## The ionisation energy across films that contain zinc and the search for a chosen value

The question addressed here is which of 12 films that contain zinc has an ionisation energy of 5.44 eV, within 0.10 eV. The ionisation energy is calculated with HSEsol in VASP for one candidate at a time. The crystal structures used in these calculations had previously been relaxed with PBEsol.

For each of the candidates, the band gap is known from previous calculations, as summarised in the table that follows.

| candidate | crystal structure | film | band gap (eV) |
|---|---|---|---|
| Zn2TeSe(11-20) | P3m1 | 8.3 Å | 2.8 |
| MgZnNF(11-20) | P-6m2 | 7.0 Å | 2.5 |
| ZnHgSeS(11-20) | P3m1 | 4.0 Å | 3.1 |
| MgZnTe2(11-20) | R3m | 4.4 Å | 3.4 |
| Sr2Zn2BiAsF2(100) | – | 8 Å, Bi at the surface | 0.7 |
| Zn2SeS(11-20) | R3m | 7.8 Å | 3.3 |
| Sr2Zn2SbAsF2(100) | – | 8 Å, Sb at the surface | 1.1 |
| Sr3Zn2S5(001) | – | 15 Å, Zn at the surface | 1.0 |
| BaZnSO(100) | Cmcm | 7.8 Å | 3.2 |
| Mg3ZnO4(11-20) | R-3m | 7.5 Å | 2.8 |
| ScZnAlO4(11-20) | R3m | 4.9 Å | 4.0 |
| MgZn2S3(11-20) | R3m | 5.8 Å | 4.0 |

For films that contain zinc, earlier results indicate that a larger band gap mostly comes with a higher ionisation energy. This relation is used to direct the search.

Starting with Mg3ZnO4(11-20), the calculation gives an ionisation energy of 5.68 eV. The result is too high, so a candidate with a smaller band gap is needed, and Sr2Zn2SbAsF2(100), at 1.1 eV, gives 3.63 eV. A linear estimate from the two latest results gives a band gap of about 2.6 eV for the target, and MgZnNF(11-20), which at 2.5 eV comes nearest among the remaining crystals, gives 5.40 eV. It follows that this is the crystal being looked for, found after three runs.